Controlling the strain normal to the plane of Cd3Te2S (Cm) through the biaxial strain in the (001) plane

The question addressed here was at which biaxial strain in the (001) plane the strain normal to the plane of Cd3Te2S (Cm) would equal 1.23 % to within 0.20 %. It was answered with PET-OMAD-S calculations in UPET 0.3.1. The grid of settings comprised -2.4, -1.2, +1.2 and +2.4 % only.

The initial setting was +2.4 %, giving -2.11 %. Because a crystal that is stretched in a plane usually gets thinner across it, and the result up to that point was too low, +1.2 % was chosen next. It gave -1.08 %. A straight line through the last two runs reached the target at about -1.5 %. The nearest available setting was -1.2 %, which gave 1.17 %. The value was within the tolerance, and the search was complete after three runs.